This exercise looks for a density of 6.08 g/cm³, within 0.50 g/cm³, among 12 crystals of space group I4/mmm. Candidates are run one after the other with PBEsol in the unnamed code.

For guidance we use the mean atomic mass, which is known for all candidates:

\begin{tabular}{lr}
\hline
candidate & mean atomic mass (u) \\
\hline
AlCu5Hg2 & 93.24 \\
Mg & 24.30 \\
VIr3 & 156.90 \\
Co2Pt3Si10 & 65.60 \\
TaPt2 & 190.37 \\
Pd2Mo & 102.93 \\
ZrRu2Si2 & 69.91 \\
Cd5Te4Se & 115.14 \\
NiAuSn & 124.79 \\
Zr2VN3 & 45.90 \\
ZrV2C3 & 38.19 \\
Ta3Cu2 & 133.99 \\
\hline
\end{tabular}

Within crystals of space group I4/mmm, earlier results show that the density is mostly higher when the mean atomic mass is higher. Candidates are chosen with this in mind.

The first candidate is NiAuSn. Its density comes out as 12.22 g/cm³. This is too high, so the next candidate has a lower mean atomic mass: Co2Pt3Si10, with 65.60 u. It gives 7.53 g/cm³. The last two results, joined by a straight line, point to a mean atomic mass near 47.30 u. Running Zr2VN3, whose mean atomic mass of 45.90 u is the nearest among those left, gives 6.97 g/cm³. Since the value is above the target, the next choice is ZrV2C3, whose mean atomic mass is lower at 38.19 u. The result is 6.23 g/cm³. This is the crystal the search was looking for.